Among 9 crystals that contain titanium, I look for one with an elastic constant C44 of 188 GPa, within 6 GPa, calculating one candidate at a time with PET-MAD-S 1.6 in UPET.

From earlier calculations, the candidates have the following values of formation energy.

| candidate | formation energy (eV/atom) |
|---|---|
| TiNbB (P3m1) | -0.32 |
| Ti4GeC3 (P-43m) | -0.08 |
| TiAl5 (P-3m1) | -0.06 |
| Ti2SiN (P6_3/mmc) | -1.33 |
| Hf2TiC3 (I4/mmm) | -1.06 |
| Ti2NbN3 (P-3m1) | -1.71 |
| Hf3TiC4 (P4/mmm) | -1.07 |
| Ti2GaC (R-3m) | -0.87 |
| Ti2AlCu (P3m1) | -0.06 |

Among crystals that contain titanium, a higher formation energy mostly goes with a lower elastic constant C44, according to earlier results. That guides which candidate I try.

My first calculation is for Hf2TiC3 and gives 162 GPa. Too low, so I move to a lower formation energy. Hf3TiC4 has -1.07 eV/atom and comes out at 161 GPa. With Hf3TiC4, the result gets worse instead of better, so the formation energy does not settle everything. Since the result lies below the target, I pick Ti2SiN, whose formation energy is lower at -1.33 eV/atom. It gives 150 GPa. The value for Ti2SiN moves away from the target, which shows that the formation energy is not the whole story. Since the result lies below the target, I pick Ti2NbN3, whose formation energy is lower at -1.71 eV/atom. It gives 184 GPa. It falls within the tolerance, so this crystal is the one, found after four runs.